**The band gap of crystals that contain scandium: locating a chosen value**

One at a time, 10 crystals that contain scandium are calculated with HSEsol in VASP until one shows a band gap of 1.016 eV, within 0.020 eV. All structures had first been relaxed with rev-vdW-DF2. Each candidate's mean atomic mass is known beforehand and appears in the table below.

```
candidate            mean atomic mass (u)
Sc2GeSb2Te7 (P-3m1)                 108.3
ScSnSbTe4 (R3m)                     113.7
ScGe2SbS5 (P3m1)                     52.5
ScGeSb3Te7 (P3m1)                   114.7
Sc2SnTe4 (R3m)                      102.7
Sc2Ge2S5 (P-3m1)                     43.9
Sc2SnTe4 (I-4m2)                    102.7
Sc2GeSb2S7 (P-3m1)                   52.5
Sc2Ge2Te5 (P-3m1)                    97.0
Sc2Ge2Se5 (P-3m1)                    70.0
```

Among crystals that contain scandium, a higher mean atomic mass has mostly gone with a smaller band gap in earlier results, and this guides the search.

The search starts with Sc2SnTe4 (R3m), which gives 0.000 eV. With the result below the target, ScGe2SbS5 is chosen for its lower mean atomic mass of 52.5 u. It gives 1.062 eV. Next, because the value is too high, comes Sc2Ge2Se5, whose mean atomic mass of 70.0 u is higher. Its result is 1.148 eV. For Sc2Ge2Se5, the result moved away from the target, against the rule of thumb, so the mean atomic mass is evidently not all that counts. The search goes on. With the result above the target, Sc2Ge2Te5 is chosen for its higher mean atomic mass of 97.0 u. It gives 1.027 eV. Since this is within the tolerance of the target value, this crystal is the one that was looked for, found after four runs.